## The biaxial strain in the (11-20) plane that gives ZnSnO3 (R3c) a chosen volume per atom

The search varies the biaxial strain in the (11-20) plane until the volume per atom of ZnSnO3 (R3c) matches 11.33 Å³ within 0.02 Å³, using PET-OMAD-S+D3(BJ) in UPET 0.3.1. Only the settings 0, +1, +2 and +3 % are available for this search.

A first run at 0 % returns 11.10 Å³. The current value is too low. It is known that stretching a crystal usually gives it more volume. This points the search to +2 %, and the run there gives 11.34 Å³. This result is close enough to 11.33 Å³, and the search ends after two runs. Exactly 11.33 Å³ would follow at about +1.92 %, by interpolation between the runs.